This entry records a search among 9 films with (0001) faces that contain tin for a surface energy of 1.1 J/m², within 0.1 J/m². I run r2SCAN in the unnamed code for one candidate at a time.

For reference, here is the mean nearest-neighbour distance of every candidate from earlier calculations.

```
candidate      crystal structure    film  mean nearest-neighbour distance (Å)
Mg3Sn(0001)             P6_3/mmc   7.7 Å                                 3.13
Sn3N4(0001)               P6_3/m   5.2 Å                                 2.00
InAuSn(0001)                R-3m  15.3 Å                                 2.85
SnO2(0001)                P3_221   8.4 Å                                 1.95
Pt2Sn3(0001)            P6_3/mmc  13.0 Å                                 2.73
Cu3Sn(0001)             P6_3/mmc   6.3 Å                                 2.62
Mg2PtSn(0001)           P6_3/mmc  16.9 Å                                 2.72
MoSiSn(0001)              P3_212   7.0 Å                                 2.55
Cu2Sn3(0001)            P6_3/mmc  18.8 Å                                 2.63
```

Earlier results for films with (0001) faces that contain tin show that those with a larger mean nearest-neighbour distance mostly have a lower surface energy. I use this to guide the choice.

My first calculation is for Sn3N4(0001). The result is 1.9 J/m². Too high, so I move to a larger mean nearest-neighbour distance and pick Cu2Sn3(0001) (2.63 Å). The result is 0.6 J/m². The value falls short, so the next candidate is MoSiSn(0001), with the smaller mean nearest-neighbour distance of 2.55 Å. I get 1.3 J/m². Drawing a straight line through the two most recent results, the target corresponds to a mean nearest-neighbour distance of roughly 2.57 Å. Of the candidates left, Cu3Sn(0001) (2.62 Å) is nearest, and its result is 1.1 J/m². That matches the target of 1.1 J/m², so the search ends here after four runs.